## Setting the pressure to obtain a given density for AlGa2InSb4 (Pmm2)

Calculations with PET-OMat-S in UPET 0.3.1 locate the pressure at which the density of AlGa2InSb4 (Pmm2) comes to 5.05 g/cm³, accepting a deviation of 0.03 g/cm³. We compute this quantity only at 0, 2, 4 and 6 GPa.

We start at 2 GPa and obtain 5.26 g/cm³.
With the current value too high, we turn to 0 GPa, because pressure raises the density. This run yields 5.04 g/cm³.
This run satisfies the tolerance and completes the search.
An interpolation between the calculated points reaches 5.05 g/cm³ exactly at about 0.09 GPa.